The aim is the biaxial strain in the (001) plane that brings the mean nearest-neighbour distance of TiNbSi4 (C2/m) to 2.509 Å, within 0.001 Å. Calculations with r2SCAN in VASP answer this. The accessible settings are limited to -1.5, 0, +1.5 and +3 %.

A first run at 0 % gives 2.491 Å. +3 % is chosen next because the value is too low and stretching a crystal usually moves its atoms apart. It gives 2.509 Å. This lies within tolerance, so the search stops after two runs.